## The maximum zone-centre phonon frequency without LO shift of Li2Se (antifluorite) as a function of strain along [111] under uniaxial stress

I sought the strain along [111] under uniaxial stress at which the maximum zone-centre phonon frequency without LO shift of Li2Se (antifluorite) comes to 351.5 cm⁻¹ with a tolerance of 0.4 cm⁻¹, running PBEsol calculations in ABINIT at several settings. The available data are limited to the settings -2, -1, 0, +1 and +2 %.

The run at +1 %, with which I began, gives 352.3 cm⁻¹. Being above the target, this result calls for a second run to establish the direction. At 0 % I obtain 353.1 cm⁻¹. A straight line through the last two runs reaches the target at about +2.0 %. The nearest available setting is +2 %, and there I obtain 350.4 cm⁻¹. No setting meets the tolerance. The target of 351.5 cm⁻¹ lies between the results for +1 % and +2 %, two neighbouring settings, but neither comes close enough. The nearer of the two is +1 %, with 352.3 cm⁻¹, and a straight line between the two results reaches the target at about +1.4 %.